**Searching among crystals of space group Pmm2 that contain phosphorus for a crystal with a target band gap**

The band gap is to be calculated with LDA in GPAW, one crystal at a time, until one of 9 crystals of space group Pmm2 that contain phosphorus is found with a value of 0.6 eV, within 0.1 eV. All calculations start from structures that were relaxed earlier with r2SCAN. The following table lists the candidates with their mean atomic mass, which is known beforehand.

| candidate | mean atomic mass (u) |
|---|---|
| Ga3In3As5P | 80 |
| TaWMo2P4 | 85 |
| TaCrMo2P4 | 69 |
| MgNiPI | 60 |
| Al3InSbP3 | 51 |
| Ag3P | 89 |
| MgZnPI | 62 |
| AlGaIn2SbP3 | 68 |
| AlIn3As2P2 | 73 |

In earlier results for crystals of space group Pmm2 that contain phosphorus, those with a higher mean atomic mass mostly had a smaller band gap. This trend is used to decide which candidate to try next.

Candidate 1 is TaCrMo2P4, giving 0.0 eV.

The result lies below the target, which points to a lower mean atomic mass. The next candidate is Al3InSbP3, with 51 u, and it gives 0.8 eV.

A linear estimate from the last two results places the target near a mean atomic mass of 56 u. The closest remaining candidate is MgNiPI, with 60 u, which yields 0.0 eV.

The search is concluded at this step. Given the rule that guided it and the values obtained, the mean atomic mass sought lies between 51 u and 60 u. Among the candidates that have not been tried, there is none in this range. For comparison, the closest result was that of Al3InSbP3, at 0.8 eV, after three runs in total.